This search covers 15 crystals that contain hafnium. The aim is a formation energy of −3.19 eV/atom, within 0.10 eV/atom, calculated with PBEsol in VASP, one crystal after another.

The mean nearest-neighbour distances of the candidates come from earlier calculations and are listed below.

| candidate | mean nearest-neighbour distance (Å) |
|---|---|
| Y2HfGeO7 (Cm) | 1.908 |
| Hf2Ir (I4/mcm) | 2.755 |
| HfTi2B6 (R-3m) | 1.973 |
| Zr2HfNb2N5 (I4mm) | 2.215 |
| HfTi2IrSi4 (Pm) | 2.495 |
| Hf3Fe6Sn2C (P-3m1) | 2.409 |
| Hf3Ti2CrN6 (Pm) | 2.119 |
| ScHf3N (Cmcm) | 2.345 |
| ZrHf4Al3 (P-6m2) | 2.971 |
| HfCo (CsCl type) | 2.688 |
| Zr2HfSiO8 (R-3m) | 2.045 |
| Hf4Si3Ge (P2/m) | 2.706 |
| HfSiGeC (P3m1) | 2.085 |
| SrCaHfNbO6 (F-43m) | 2.172 |
| HfVCoSi2 (I-4m2) | 2.425 |

For crystals that contain hafnium, earlier results link a larger mean nearest-neighbour distance to a higher formation energy in most cases. That guides which candidate comes next.

The calculation for HfCo, our first pick, gives −0.40 eV/atom. That is too high, so we move to a crystal with a smaller mean nearest-neighbour distance: HfTi2B6, at 1.973 Å. It gives −1.09 eV/atom. The result lies above the target. Next is Y2HfGeO7, whose mean nearest-neighbour distance is smaller (1.908 Å), and it yields −3.15 eV/atom. That settles it. This crystal is the one sought, found after three runs.